Calculations with PET-MAD-S 1.6 in UPET determine at which biaxial strain in the (100) plane the volume per atom of Ca4BiPO (I4mm) reaches 24.69 Å³ within 0.03 Å³. Runs exist for -0.5, 0, +0.5 and +1 % and for no other setting.

The calculation at 0 % comes first and gives 24.30 Å³.

Because stretching a crystal usually gives it more volume, a value that is too low calls for +1 %. This gives 24.68 Å³.

This meets the target within tolerance, which ends the search.